At what biaxial strain in the (10-10) plane does the volume per atom of TeO3 (R-3c) equal 12.466 Å³ to within 0.030 Å³? This is determined by rMS-RPBEl calculations in VASP. Calculations are available only at the following settings: -1.6, -0.8, 0, +0.8 and +1.6 %.

At 0 % the calculation yields 12.177 Å³. The current result is too low, and stretching a crystal usually gives it more volume. The search therefore moves to +0.8 %. Result: 12.325 Å³. From the last two runs a linear estimate gives about +1.56 %, so the next run is at +1.6 %, the nearest setting to it. It returns 12.476 Å³. With this result the target of 12.466 Å³ is reached within the tolerance, and the search stops.

Every run from the preceding description appears in the table below, in sequence.

| strain (%) | volume per atom (Å³) |
|---|---|
| 0 | 12.177 |
| 0.8 | 12.325 |
| 1.6 | 12.476 |